The task is to find, among 11 films that contain strontium, a crystal with a density of states near the Fermi level of 0.7 states/eV per atom, to within 0.1 states/eV per atom. Each candidate is calculated separately with r2SCAN in VASP 6.6.1.

For every candidate, the mean nearest-neighbour distance is already known from earlier calculations. Here they are.

```
candidate      crystal structure    film  mean nearest-neighbour distance (Å)
SrHf5(110)                  P2/m   5.6 Å                               2.8864
SrCa3(111)            Cu3Au type   6.4 Å                               3.8594
SrCu2Sb2(100)             P4/nmm   9.1 Å                               2.7306
Sr2VO4(001)               I4/mmm  18.9 Å                               2.1099
SrCu2As2(100)             I4/mmm   8.3 Å                               2.5268
SrCd(110)              CsCl type  11.2 Å                               3.3723
SrAl4(100)                I4/mmm  11.0 Å                               2.7951
SrAuSi3(100)                I4mm   6.6 Å                               2.6462
SrSnP(001)                P4/nmm   8.9 Å                               2.6342
Sr2AlPd2(100)               Fdd2   5.1 Å                               2.7003
SrZrPI(11-20)                R3m   6.1 Å                               2.7769
```

In earlier results for films that contain strontium, crystals with a larger mean nearest-neighbour distance mostly show a higher density of states near the Fermi level. The choice of candidate follows this trend.

The first candidate is SrAuSi3(100), which gives 0.5 states/eV per atom.

The value is below the target. We therefore choose SrHf5(110), which has a larger mean nearest-neighbour distance of 2.8864 Å, and obtain 1.2 states/eV per atom.

Following the straight line through the last two results leads to a mean nearest-neighbour distance near 2.7148 Å. The best match left is Sr2AlPd2(100), at 2.7003 Å. Its value is 0.6 states/eV per atom.

The result lies within the tolerance, so we have found the crystal we wanted after three runs.